The target was a change in volume per atom of 4.90 %, within 0.20 %. The candidates were 15 point defects in crystals that contain boron. I calculated one at a time, with MACE-MPA-0+D3(BJ) in MACE.

These are the distances to the site's neighbours from earlier calculations, one per candidate.

| candidate | crystal structure | defect | mean distance to neighbours (Å) |
|---|---|---|---|
| HfCdB2O6 | R-3 | Bi-doped, cell of 40 atoms | 2.378 |
| CuBS2 | I-42d | Cl-doped, cell of 32 atoms | 2.149 |
| Al2B3PN4 | Imm2 | 6.67% Si | 1.788 |
| LuBO3 | R-3c | 5.56% Cl | 1.861 |
| B6P | R-3m | Si-doped, cell of 28 atoms | 1.989 |
| Al3BN4 | Cmc2_1 | Fe-doped, cell of 48 atoms | 1.956 |
| Al3B2P5 | Imm2 | S-doped, cell of 30 atoms | 2.362 |
| GaBP2 | P3m1 | Mg-doped, cell of 36 atoms | 2.374 |
| B3AsP2 | Pmm2 | Ge-doped, cell of 24 atoms | 2.253 |
| GdB3O6 | C2/c | Y-doped, cell of 40 atoms | 2.511 |
| LiBO2 | P2_1/c | N-doped, cell of 32 atoms | 1.351 |
| NaMgBO3 | C2/c | Ge-doped, cell of 36 atoms | 1.779 |
| TaBO4 | I4_1/amd | Si-doped, cell of 36 atoms | 1.595 |
| B3SbAs2 | P3m1 | Sn-doped, cell of 24 atoms | 2.225 |
| BN | zinc blende | 6.25% Zn | 1.828 |

The choice follows a trend seen for point defects in crystals that contain boron: where the distance to the site's neighbours is larger, the change in volume per atom is mostly smaller.

The first candidate was Bi-doped HfCdB2O6. Its change in volume per atom came out at 1.26 %. That is too low, so I picked a crystal with a smaller distance to the site's neighbours: Ge-doped NaMgBO3, at 1.779 Å. It gave 5.17 %. A straight line through the last two results puts the target at a distance to the site's neighbours of about 1.820 Å. Of those left, BN with 6.25% Zn comes nearest, at 1.828 Å. It gave 5.03 %. That matches 4.90 % within the tolerance. This is the one. It took three runs.